Strain along [1-100] under uniaxial stress as a means of setting the mean nearest-neighbour distance of GaAs (wurtzite)

Calculations with PBEsol, run in GPAW 26.7.0, are used to locate the strain along [1-100] under uniaxial stress at which the mean nearest-neighbour distance of GaAs (wurtzite) comes to 2.4453 Å, with a tolerance of 0.0010 Å. Calculations are available at -2.4, -1.6, -0.8 and 0 % and at no other settings.

Starting at 0 % gives a value of 2.4606 Å. With the current result too high, the next step follows from the fact that stretching a crystal usually moves its atoms apart. That step is -1.6 %, and its value is 2.4448 Å. Since this falls within the tolerance, the search is complete.